## Worked example: the share of Ag replaced by Li at which MgAg2C2O6 (R-3) reaches a given band gap

We wish to know the share of Ag replaced by Li at which the band gap of MgAg2C2O6 (R-3) comes to 4.462 eV, give or take 0.200 eV. Calculations with PBE, carried out in SIESTA 5.4.2, will settle the question. It should be borne in mind that the atomic positions and cell shapes come from a prior relaxation with PBEsol. The settings at which a run can be made are 0, 25, 50, 75 and 100 %, and none besides.

The opening run is made at 75 %, and it returns 3.035 eV. We are below the target, but with only one point we cannot say which way to move. A run at 100 % gives 4.470 eV. This meets the target of 4.462 eV within the tolerance, and the search ends after two runs.